Target: an ionisation energy of 4.051 eV ± 0.100 eV, among 9 films with (001) faces. Each ionisation energy is calculated individually with PBEsol in VASP 6.6.1. The table lists the band gap of each candidate, taken from earlier calculations.

\begin{tabular}{lrrr}
\hline
candidate & crystal structure & film & band gap (eV) \\
\hline
LaGaO3(001) & Pnma & 8.3 Å & 2.67 \\
Li2CO3(001) & C2/c & 11.2 Å & 5.06 \\
ZrTiO4(001) & P2\_1 & 10.1 Å & 2.65 \\
AlSiP3(001) & Pnma & 9.1 Å & 0.24 \\
MgF2(001) & rutile & 7.6 Å & 6.00 \\
Si(001) & diamond & 10.9 Å, H-capped & 1.08 \\
ZnBi(001) & Pbca & 4.1 Å & 0.60 \\
ZnWO4(001) & P2/c & 9.9 Å & 2.87 \\
KHgSe(001) & C2/m & 21.7 Å & 0.76 \\
\hline
\end{tabular}

Earlier results for films with (001) faces show that those with a larger band gap mostly have a higher ionisation energy. This guides the choice of the next candidate.

First, ZnWO4(001) is calculated, giving an ionisation energy of 7.805 eV.

Too high. The next candidate, ZnBi(001), has a smaller band gap of 0.60 eV and gives 4.064 eV.

This crystal matches the target of 4.051 eV, and the search ends after two runs.